Matching a prescribed defect formation energy within a set of nitrogen interstitials

I want to find, among 13 nitrogen interstitials, one with a defect formation energy of 1.4 eV, within 0.2 eV. I compute the candidates one after another with PBE in VASP. Known values of the maximum shift of a host atom, from earlier calculations, for each candidate:

| candidate | crystal structure | defect | max. shift of a host atom (Å) |
|---|---|---|---|
| Ti4AlGaC2 | P-6m2 | N interstitial, cell of 33 atoms | 0.167 |
| Zr | hcp | N interstitial, cell of 37 atoms | 0.026 |
| CuPt7 | Fm-3m | N interstitial, cell of 33 atoms | 0.238 |
| ZrHfN2 | P4/mmm | N interstitial, cell of 33 atoms | 0.346 |
| Ta5NbN6 | Cm | N interstitial, cell of 25 atoms | 0.092 |
| Nb2InC | P6_3/mmc | N interstitial, cell of 33 atoms | 0.203 |
| NbWMoSi6 | Imm2 | N interstitial, cell of 28 atoms | 0.236 |
| YScGaN3 | P3m1 | N interstitial, −3% biaxial strain in the (0001) plane, cell of 25 atoms | 0.595 |
| MnNi3 | Cu3Au type | N interstitial, cell of 33 atoms | 0.068 |
| Si | Ia-3 | N interstitial, cell of 33 atoms | 0.773 |
| LiBC5 | Amm2 | N interstitial, cell of 29 atoms | 0.466 |
| LiZnN | half-Heusler | N interstitial, cell of 49 atoms | 0.716 |
| Al2Rh | P4/mmm | N interstitial, cell of 25 atoms | 0.245 |

In earlier results for nitrogen interstitials, the ones with a larger maximum shift of a host atom have mostly shown a higher defect formation energy. This guides which candidate I try next.

I start with the N interstitial in Ta5NbN6. Its defect formation energy comes out as 1.0 eV. Since the result falls short of the target, I choose the N interstitial in Ti4AlGaC2, with a larger maximum shift of a host atom of 0.167 Å. It yields -1.0 eV. With the N interstitial in Ti4AlGaC2, the value moved away from the target. This shows that the maximum shift of a host atom is not the only thing that counts. I continue. With the result below the target, I go to a larger maximum shift of a host atom and calculate the N interstitial in LiBC5 (0.466 Å). It gives 3.3 eV. The linear estimate points to a maximum shift of a host atom of about 0.334 Å. I take the N interstitial in ZrHfN2, whose maximum shift of a host atom of 0.346 Å is nearest among the remaining ones, and get 2.9 eV. Since the result exceeds the target, I choose the N interstitial in Nb2InC, with a smaller maximum shift of a host atom of 0.203 Å. It yields 1.3 eV. This is the crystal sought. The search is complete.